## Matching a wanted minimum direct gap within crystals that contain nickel

Which of 8 crystals that contain nickel has a minimum direct gap of 1.206 eV, within 0.020 eV? The minimum direct gap is computed one candidate at a time with WC in FLEUR MaX-R8.1. Relaxation was done separately, with r2SCAN. For all candidates the mean atomic mass is known already:

| candidate | mean atomic mass (u) |
|---|---|
| YTaNi2Sn2 (R3m) | 104.11 |
| ScNiSb (half-Heusler) | 75.14 |
| YNbNi2Sn2 (R3m) | 89.44 |
| ScNiBi (half-Heusler) | 104.21 |
| ScNiP (half-Heusler) | 44.87 |
| YVNi2Sn2 (R3m) | 82.44 |
| ScNiAs (half-Heusler) | 59.52 |
| TiNiSn (half-Heusler) | 75.09 |

Among crystals that contain nickel, those with a higher mean atomic mass have mostly had a smaller minimum direct gap in earlier results. That guides which candidate to try. I started with YVNi2Sn2. Its minimum direct gap comes out as 0.733 eV. As the value fell short of the target, ScNiP, whose mean atomic mass is lower at 44.87 u, was calculated next and gave 1.343 eV. A straight line through the last two results puts the target at a mean atomic mass of about 53.31 u. Closest among those left is ScNiAs (59.52 u), which gives 1.232 eV. Above the target. A higher mean atomic mass is tried with TiNiSn (75.09 u), which gives 1.200 eV. It matches 1.206 eV, which ends the search after four runs.